For 11 crystals that contain oxygen, the question is which one has a mean nearest-neighbour distance of 2.013 Å within 0.020 Å. Runs use SevenNet-0 with SevenNet, one crystal at a time.

Each candidate with its known mean atomic mass:

```
candidate,structure,mean atomic mass (u)
Sr5CaGeSnO2,Amm2,70.15
LuYAl2O6,P-3m1,41.38
Ti2GeO6,C2,29.37
HfTi2MoO8,Cmm2,41.51
ZrHfGe2O6,P4/mmm,51.10
ScAl2RuO6,R3,29.60
KTiSn2O6,Amm2,42.04
TiGeO4,P312,30.75
La2YAlO6,P4/mmm,48.97
MgZn2O3,P-3m1,33.84
Cu4SiGeO8,I-4m2,34.49
```

Among crystals that contain oxygen, a higher mean atomic mass has mostly gone with a larger mean nearest-neighbour distance in earlier results. The choice of the next candidate relies on this, within crystals that contain oxygen only.

First candidate: Ti2GeO6, giving 1.785 Å. The result falls short of the target. Next is HfTi2MoO8, whose mean atomic mass is higher at 41.51 u, and it gives 1.979 Å. The last two results, joined by a straight line, point to a mean atomic mass of about 43.64 u. Of the remaining crystals, KTiSn2O6 (42.04 u) is nearest, with 2.017 Å. The search stops here, since this crystal meets the target. Total: three runs.